## Search among crystals that contain antimony for a given effective electron mass

The aim is to find which of 12 crystals that contain antimony has an effective electron mass of 2.451 mₑ, within 0.030 mₑ. The effective electron mass is calculated for one candidate at a time with LAK in VASP. Before the present calculations, each structure was relaxed with PBE. The minimum direct gap of each candidate is known from earlier calculations and is listed below.

| candidate | structure | minimum direct gap (eV) |
|---|---|---|
| VBi2SbO8 | I-4 | 2.90 |
| Al5SbAs3P | R3m | 1.30 |
| TaSbO5 | I4mm | 2.37 |
| Al2Ga3Sb5 | I-4m2 | 0.85 |
| Sr4Sb2O | I4/mmm | 1.54 |
| Al4Sb3As | P-43m | 1.51 |
| BiSbAs2O10 | P-1 | 1.48 |
| Al2GaSb2As | P3m1 | 0.71 |
| TaPb2SbS6 | C2/m | 0.72 |
| Al2BSbAs2 | Cm | 0.62 |
| Al2InSbAs2 | Cm | 1.43 |
| Al2GaSbN2 | P2_1 | 1.56 |

Among crystals that contain antimony, a larger minimum direct gap has mostly gone with a larger effective electron mass in earlier results. The choice of candidates follows this trend.

The first calculation, for Al2BSbAs2, yields an effective electron mass of 0.270 mₑ. Below target. Next is TaSbO5, chosen for its larger minimum direct gap (2.37 eV), with the result 0.881 mₑ. Since the value is below the target, a crystal with a larger minimum direct gap is chosen next. This is VBi2SbO8 (2.90 eV), which gives 2.438 mₑ. This crystal is the one that was looked for, and the search ends here.